Screening crystals that contain bismuth for a target minimum direct gap

In this section, 12 crystals that contain bismuth were searched for one with a minimum direct gap of 2.88 eV to within 0.06 eV. The runs were made one after another with r2SCAN+rVV10 in VASP 6.6.1. All structures used here had first been relaxed with rev-vdW-DF2.

The mean atomic mass of each candidate was already known and is listed in the following table.

| candidate | structure | mean atomic mass (u) |
|---|---|---|
| Ba2Bi2Se5 | P-3m1 | 120.8 |
| BiSb3Te4Se2 | R3m | 124.3 |
| Sr2Bi2Se5 | P-3m1 | 109.8 |
| GeBi3SbS7 | P3m1 | 87.1 |
| AgBiNCl | R3m | 91.6 |
| Pb2Bi2Se5 | P-3m1 | 136.4 |
| MnBiS3 | C2/m | 72.0 |
| Ge2Bi3SbTe8 | Pm | 136.8 |
| Bi2SO2 | R3m | 96.4 |
| GeBi2Sb2Se7 | P-3m1 | 107.2 |
| Ge2BiSbS5 | P3m1 | 70.7 |
| AlBiO3 | P4mm | 56.8 |

For crystals that contain bismuth, earlier work had found that the minimum direct gap tended to be smaller when the mean atomic mass was higher. This served as a guide in choosing candidates.

1. The first candidate was Ge2BiSbS5, whose minimum direct gap came out at 0.65 eV.
2. This was too low, so a crystal with a lower mean atomic mass was taken next: AlBiO3, whose mean atomic mass was 56.8 u. It gave 2.87 eV.

This crystal was therefore the one sought, and the search ended after two runs.